At which share of K replaced by Sr does the lattice parameter a of KSb2 (C2/m) come to 13.35 Å, within 0.02 Å? Calculations with r2SCAN, run in VASP 6.6.1, are used to answer this. Runs can be performed at the following settings only: 0, 8.33, 16.67 and 25 %.

At 25 %, the first result is 13.01 Å. The result from the first run, made at one end of the settings, is too low. The search is thus confined to one side, and 16.67 % follows. The value obtained is 13.22 Å.

A straight line through the last two runs reaches the target at about 11.5 %. The nearest available setting, 8.33 %, gives 13.34 Å. With this, the target of 13.35 Å is matched within the tolerance. The search ends here.